The pressure at which the volume per atom of NaLiMg2F6 (Amm2) comes to 10.31 Å³, within 0.08 Å³, is sought. Calculations were performed with PBEsol in VASP. No settings other than 0, 2.5, 5 and 10 GPa were considered in the calculations.

First, a run at 0 GPa is performed, giving 10.47 Å³. The next run used 2.5 GPa, which gave 10.09 Å³. This setting was chosen on the side indicated by physics, since pressure lowers the volume per atom and the preceding value was too high. The closest result, 10.47 Å³, was obtained with 0 GPa, but it lies outside the tolerance, as does the result for the other neighbouring setting. Of the two settings, 0 GPa and 2.5 GPa, neither reaches 10.31 Å³, which lies between their results. Linear interpolation gives about 1.1 GPa.